# Adjusting biaxial strain in its plane to reach a target maximum zone-centre phonon frequency without LO shift in BN (single layer)

The question is: what biaxial strain in its plane brings the maximum zone-centre phonon frequency without LO shift of BN (single layer) to 717 cm⁻¹, to within 2 cm⁻¹? The calculations use MACE-MPA-0 in MACE. The available settings are 0, +0.75, +1.5 and +2.25 %. Values between them cannot be run.

At 0 %, the first run gives 747 cm⁻¹.

The result of the first run, made at the edge of the range of settings, was above the target. This leaves settings on one side only. Of these, +1.5 % is run next, with the result 716 cm⁻¹. This is within the tolerance, so the search ends.